# Target maximum zone-centre phonon frequency without LO shift among crystals that contain lithium

The aim is to find which of 12 crystals that contain lithium has a maximum zone-centre phonon frequency without LO shift of 758 cm⁻¹, within 20 cm⁻¹. The maximum zone-centre phonon frequency without LO shift is calculated with r2SCAN in the unnamed code, one candidate at a time. Known values of the mean atomic mass for the candidates:

```
candidate          structure  mean atomic mass (u)
BaLiF3      cubic perovskite                  40.3
LiZnPt2               P4/mmm                 115.6
LiTaCu2Te4             P-42m                 103.2
BaLiBiTeO6             F-43m                  57.7
KLiTa2O6                  R3                  50.4
Li2PdSe2                Immm                  55.6
LiHf2                 I4/mmm                 121.3
BaLiScTeO6             F-43m                  41.3
LiPbN               P4_2/mmc                  76.0
LiInO2              P6_3/mmc                  38.4
LiAl2AgSe4               I-4                  60.6
LiScO2              P6_3/mmc                  21.0
```

For crystals that contain lithium, earlier results show that a higher mean atomic mass mostly goes with a lower maximum zone-centre phonon frequency without LO shift, and the choice of candidates follows this.

We start with LiScO2, which gives 933 cm⁻¹.

The value is above the target. A candidate with a higher mean atomic mass, BaLiScTeO6 at 41.3 u, gives 768 cm⁻¹.

The result meets the target of 758 cm⁻¹ within tolerance, and the search ends with this crystal after two runs.